### Picking one of the crystals of four elements by its formation energy

Our task is to find a crystal. It should have a formation energy of -3.264 eV/atom, within 0.100 eV/atom. The candidates are 16 crystals of four elements, and we calculate them one by one with PBEsol in SIESTA. The next table shows one known value per candidate. It is the mean nearest-neighbour distance, taken from earlier calculations.

```
candidate     structure  mean nearest-neighbour distance (Å)
Lu2ScGaO6         P-6m2                                 2.04
Zn4CdTe4S          Imm2                                 2.55
GaInSbN             R3m                                 2.20
MgZn4PbS6           R3m                                 2.40
Hf2InCuO6            R3                                 2.04
Cs4GePb3Br12      Im-3m                                 3.10
Rb2Cu2TeSe         P4mm                                 2.87
TaNb2AlCo8           Cm                                 2.46
ScInCdO4            R3m                                 2.11
ZnCoRuGe          F-43m                                 2.53
HfTiCN              R3m                                 2.19
LiAlAuPb          F-43m                                 2.97
Sr2TaAlO6           R-3                                 2.09
NiPdSiGe         Pmn2_1                                 2.39
Hf3Nb2Mo3N8          Pm                                 2.20
TaAlCuAg           P4mm                                 2.63
```

Earlier work on crystals of four elements gives us a hint. If the mean nearest-neighbour distance is larger, the formation energy is mostly higher as well. We follow this hint when choosing. The first candidate is Hf3Nb2Mo3N8. Its formation energy comes out as -1.342 eV/atom. The value lies above the target. The next candidate should have a smaller mean nearest-neighbour distance. Lu2ScGaO6 has 2.04 Å, and it gives -3.233 eV/atom. So this crystal matches the target of -3.264 eV/atom. We can stop the search now.